## Among crystals that contain iron, one crystal with the wanted density

Here, 12 crystals that contain iron are candidates for a density of 7.304 g/cm³, with a tolerance of 0.200 g/cm³. Their densities are calculated singly with PET-OMat-S, run in UPET 0.3.1, until one fits. For each candidate, the mean atomic mass is available in advance, as shown here.

```
candidate             mean atomic mass (u)
FeRe3Si4 (R3)                         90.9
Fe2CoNiB4 (Pmc2_1)                    34.1
MnFePdPt (Pmmm)                      103.1
FeRu2Si (Heusler)                     71.5
Fe13Co3 (P4/mmm)                      56.4
Fe3CoAu2 (P3m1)                      103.4
MnFeNiPt5 (Immm)                     143.1
FeCuP (P-62m)                         50.1
Fe2NiPd5 (I4/mmm)                     87.8
FeCo2Ni (Pmmm)                        58.1
Fe3Co4Ni2Sn3 (P-3m1)                  73.1
AlFe6Si (R-3m)                        48.8
```

Among crystals that contain iron, previous calculations indicate that a higher mean atomic mass usually goes with a higher density. This trend informs which candidate to examine next. The first candidate is Fe3Co4Ni2Sn3, whose density comes out as 9.012 g/cm³. The last result lies above the target, which points to a crystal with a lower mean atomic mass. Fe13Co3, at 56.4 u, produces 8.151 g/cm³. The target should lie near a mean atomic mass of 40.0 u, by a straight line through the last two results. Fe2CoNiB4 has 34.1 u, the nearest value left. The calculation gives 7.160 g/cm³. That matches the target of 7.304 g/cm³, so this crystal is the one being looked for.